**Finding the share of O replaced by S that gives Ca3SiO (Imma) the distance to the site's neighbours we want**

We want the share of O replaced by S at which the distance to the site's neighbours of Ca3SiO (Imma) reaches 2.4814 Å, within 0.0500 Å, and we find it with B3LYP calculations in the unnamed plane-wave code. The runs are limited to 0, 8.33, 12.5 and 25 %, and nothing in between.

We begin with 25 %, which gives 2.6841 Å. Starting at an end of the range, we get a value that is too high. That leaves one direction to search in. 8.33 % comes next and gives 2.6113 Å. We move in the right direction, just not far enough. Next comes 0 %, and it gives 2.3818 Å. No setting does the job. The neighbours 0 % and 8.33 % bracket 2.4814 Å, but both miss the tolerance. Of the two, 0 % gets nearest, with 2.3818 Å. Interpolating linearly between them, we would hit 2.4814 Å at about 3.6 %.